To pin down the biaxial strain in its plane at which GaTe (single layer) had an effective hole mass of 2.186 mₑ, within 0.040 mₑ, a series of WC runs was made in FLEUR. The atomic positions and cells came from an earlier relaxation with PBE. Only a fixed set of settings was available for the simulations: -0.75, 0, +0.75 and +1.5 %.

The first run, at 0 %, gave 1.896 mₑ. The value was below the target, but one run gave no direction, so the next was made at -0.75 %, giving 2.203 mₑ. This result fell within the tolerance, so no further runs were needed. In all, the search took two runs. The runs, interpolated, placed exactly 2.186 mₑ near -0.708 %.